# Finding the biaxial strain in the (0001) plane at which ZrHfN2 (P-6m2) reaches a target volume per atom

At which biaxial strain in the (0001) plane does the volume per atom of ZrHfN2 (P-6m2) reach 11.677 Å³, within 0.040 Å³? We answer this with PBE calculations in Quantum ESPRESSO. In this exercise, calculations are limited to -1.5, 0, +1.5 and +3 %.

The calculation at 0 % comes out at 11.930 Å³.

So far the value is too high. Since stretching a crystal usually gives it more volume, the next run uses -1.5 %, which gives 11.655 Å³.

That meets the target of 11.677 Å³ within the tolerance, and the search ends.

For exactly 11.677 Å³, interpolating between the runs gives a setting of about -1.38 %.